## Setting the mean nearest-neighbour distance of GaSbTe2Se (R3m) through the pressure

At what pressure does GaSbTe2Se (R3m) reach a mean nearest-neighbour distance of 2.83 Å, to within 0.01 Å? I run rev-vdW-DF2 calculations in Quantum ESPRESSO 7.5 to answer that. The available runs cover 0, 1, 2 and 4 GPa, with nothing in between.

At 0 GPa, the first run comes out at 2.87 Å. So far the value comes out too high. I choose 1 GPa next because pressure usually brings the atoms closer together, and it gives 2.86 Å. Going by a straight line through the last two points, the target lies at about 4.0 GPa. So I take 4 GPa, the nearest setting, which gives 2.83 Å. This lies within the tolerance, so I stop the search.